Finding the crystal among films with (11-20) faces with the wanted ionisation energy

This search goes through 11 films with (11-20) faces looking for an ionisation energy of 10.564 eV, within 0.060 eV. We run HSE06 in the unnamed plane-wave code on one candidate at a time. All geometries come from an earlier relaxation with PBEsol.

Earlier calculations already give the band gap of each candidate, listed below.

```
candidate           crystal structure                     film  band gap (eV)
ScAl2InN4(11-20)                 P3m1                    6.6 Å           2.57
MgZnSe2(11-20)                    R3m                   12.2 Å           3.18
Hg5Si2Ge3S5(11-20)                  –   9 Å, Si at the surface           0.87
MgZn2P2(11-20)                      –   8 Å, Zn at the surface           1.66
HfSiC2(11-20)                       –  10 Å, Hf at the surface           1.49
Zn4HgTe2Se3(11-20)                R3m                    8.3 Å           2.23
Hg2TeSe(11-20)                   P3m1                    6.7 Å           1.74
CuAgI2(11-20)                    P3m1                   10.8 Å           2.71
NaAuSe(11-20)                P6_3/mmc                    8.8 Å           2.97
BaNiF6(11-20)                       –   11 Å, F at the surface           3.69
Ga2AsN(11-20)                    P3m1                    9.0 Å           0.97
```

Previous calculations on films with (11-20) faces show a pattern: where the band gap is larger, the ionisation energy is mostly higher as well. This steers our choice.

We began with Hg2TeSe(11-20), whose ionisation energy comes out at 5.730 eV.

To bring the value up to the target, we chose a crystal with a larger band gap, namely BaNiF6(11-20) at 3.69 eV. The result is 10.541 eV.

That matches the target of 10.564 eV, so this crystal is our answer and the search is done.